Which of the crystals that contain zinc has the effective electron mass we want?

Calculations with PBEsol in GPAW are made one candidate at a time, to find which of 14 crystals that contain zinc has an effective electron mass of 0.30 mₑ, within 0.02 mₑ.

Earlier calculations already give the band gap of each candidate, as the table shows.

```
candidate     structure  band gap (eV)
Zn2CdSeS2          Imm2           1.16
Zn6CdHgS8          P3m1           0.84
Zn3CdTe3Se          R3m           0.86
MgZn4CdSe6           C2           1.24
Cs3ZnBr5         I4/mcm           3.71
ZnCd4Se5             Cm           0.56
ZnSiO3             Ibam           3.41
Mg5ZnTe6           P31m           2.15
Zn2Pb2Te2SeS       P3m1           0.50
Ca2ZnH6          I4/mmm           0.52
MgZn5Te3S3         P3m1           0.43
ZnSnBi2O6            R3           3.00
Zn3CdSe4O12         P-1           3.39
ZnSiO3             R-3c           2.40
```

A useful pattern holds for crystals that contain zinc in earlier results: a larger band gap mostly comes with a larger effective electron mass.

First up is Ca2ZnH6, with a result of 0.45 mₑ.

Above the target, then. Next in line is MgZn5Te3S3, chosen for its smaller band gap of 0.43 eV, and it gives 0.13 mₑ.

Since the value is below the target, Zn2Pb2Te2SeS follows, its band gap of 0.50 eV being larger. It returns 0.31 mₑ.

This crystal fits, and the search ends here.